**Tuning the lattice parameter c of ZnInAsTe (R3m) by share of As replaced by P**

We searched for the share of As replaced by P that brings the lattice parameter c of ZnInAsTe (R3m) to 7.474 Å within 0.008 Å, calculating each setting with r2SCAN in the unnamed code. Calculations are available only at 0, 33.3, 66.7 and 100 %, so the answer is limited to these settings.

At 33.3 %, the starting point, the result is 7.456 Å. Since the value is too low and one run cannot tell which way to go, we checked 66.7 % as well and found 7.416 Å. The value moved away from the target, and the next run was therefore at 0 %, on the opposite side. It gives 7.497 Å. Since the target of 7.474 Å lies between the results for 0 % and 33.3 %, which are neighbours among the available settings, and neither is within the tolerance, the search finds no suitable setting. The best is 33.3 % with 7.456 Å. A straight line through both results meets the target near 19 %.